Which biaxial strain in the (0001) plane yields the wanted minimum direct gap in MgZnO2 (R-3m)

At what biaxial strain in the (0001) plane does the minimum direct gap of MgZnO2 (R-3m) reach 4.3 eV, within 0.1 eV? Calculations with HSE06@PBE in GPAW answer this. All crystal structures had been relaxed with PBEsol before these calculations. The available settings are 0, +1.5, +3 and +4.5 %. No others can be computed.

Start at 0 %. This gives 4.9 eV.

The value from the first run is too high. That run used an extreme setting, so every remaining setting lies on one side. We try +1.5 % next and get 4.7 eV.

A straight line through the last two results points to +4.5 %. The nearest setting we can use is +4.5 %. It gives 4.0 eV.

A linear estimate from the last two points gives about +3.2 %. We run the closest available setting, +3 %, and get 4.3 eV.

This meets the target, 4.3 eV, within the tolerance. The search took four runs.